The task in this entry is to find the strain along [010] under uniaxial stress at which the density of Si5GeN8 (Pm) comes to 3.49 g/cm³, with a tolerance of 0.01 g/cm³. I use PBE in the unnamed plane-wave code. Calculations can be done at -1.5, 0, +1.5 and +3 % and at no other settings.

The first run, at 0 %, gives 3.52 g/cm³. So far the result is too high. It is known that stretching a crystal usually lowers its density. This points me to +1.5 %, and that run gives 3.49 g/cm³. This meets the target of 3.49 g/cm³ within the tolerance, so no further run is needed.